We want the maximum zone-centre phonon frequency without LO shift of Zr3HfO8 (P-42m) to come to 726.99 cm⁻¹, give or take 1.00 cm⁻¹, by changing the biaxial strain in the (110) plane. Each run is a calculation with PBEsol in VASP 6.6.1. Only the following settings are available for runs: -3, -2, -1 and 0 %.

Starting at 0 %, we find 706.70 cm⁻¹.

An initial calculation at the limit of the range gave a value below the target. Only settings in one direction are therefore left, and -2 % follows with 719.47 cm⁻¹.

The linear estimate from the last two runs is about -3.2 %. The nearest setting we can use is -3 %, and it yields 727.63 cm⁻¹.

The value falls within the tolerance, so no further runs are needed. In all, the search took three runs.